Candidates for a target density among crystals that contain selenium

The search covers 14 crystals that contain selenium. Target: a density of 6.10 g/cm³, tolerance 0.20 g/cm³. Each candidate is calculated separately with PET-MAD-S 1.6 in UPET.

Known mean atomic mass for all candidates:

```
candidate            mean atomic mass (u)
Tl4TeSeC2 (R3m)                     131.0
ZrWSe4 (Pc)                          98.5
Zn4CdSe5 (I-4m2)                     76.9
K6ZnSe4 (P6_3mc)                     56.0
Mg2Zn2TeSeS2 (P1)                    56.3
InAgSe2 (R-3m)                       95.2
AlInCu2SeS3 (P1)                     55.5
Sc4ZnCdSe8 (C2)                      70.7
CdCu2GeSe4 (I-42m)                   78.5
Cd2Cu4Si2TeSe7 (Cm)                  76.0
Hg2TeSe (R-3m)                      151.9
AlGaSe3 (R-3c)                       66.7
Zn2Hg2SeS3 (Pmm2)                    88.4
Zn3Se2S (Immm)                       64.4
```

Guide for crystals that contain selenium: a higher mean atomic mass mostly means a higher density, according to earlier results.

The search starts with AlInCu2SeS3, which gives 4.49 g/cm³.

The result is below the target, so the next candidate has a higher mean atomic mass: CdCu2GeSe4, at 78.5 u. It gives 5.63 g/cm³.

By a linear estimate from the last two results, the target lies at a mean atomic mass near 88.0 u. Zn2Hg2SeS3, at 88.4 u, is the closest remaining candidate and gives 6.26 g/cm³.

The target of 6.10 g/cm³ is met by this crystal, and the search stops here.